To identify a crystal with a maximum zone-centre phonon frequency without LO shift of 327.83 cm⁻¹ (tolerance 10.00 cm⁻¹) among 15 crystals that contain arsenic, PET-OMat-S calculations were run in UPET for one candidate at a time.

Previously calculated values of the mean nearest-neighbour distance for the candidates are summarised below.

```
candidate	mean nearest-neighbour distance (Å)
Zr4As4C (I4/mmm)	2.527
In4As3P (P3m1)	2.642
InBAsP (Pmm2)	2.201
Co2Cu2AsP (P4mm)	2.277
CuIrSbAs (P3m1)	2.596
In7As5P2 (R3m)	2.636
Al4SbAs2P (Amm2)	2.464
Ga5As4N (R3m)	2.332
NbAsI (Cm)	2.628
YGaInAs3 (C2/m)	2.781
AlIn2As3 (Imm2)	2.547
LiZnAsO4 (I-4)	1.807
GaIn3Sb2AsP (Pmm2)	2.619
Al2GaIn2As5 (R3m)	2.518
GaIn3As4 (R3m)	2.607
```

The choice was guided by earlier results for crystals that contain arsenic, in which a larger mean nearest-neighbour distance mostly went with a lower maximum zone-centre phonon frequency without LO shift.

Starting with GaIn3Sb2AsP, we obtained 284.07 cm⁻¹.

As the last result was too low, the search moved to a smaller mean nearest-neighbour distance and took AlIn2As3 (2.547 Å), giving 327.12 cm⁻¹.

This crystal was therefore the one sought, and the search ended.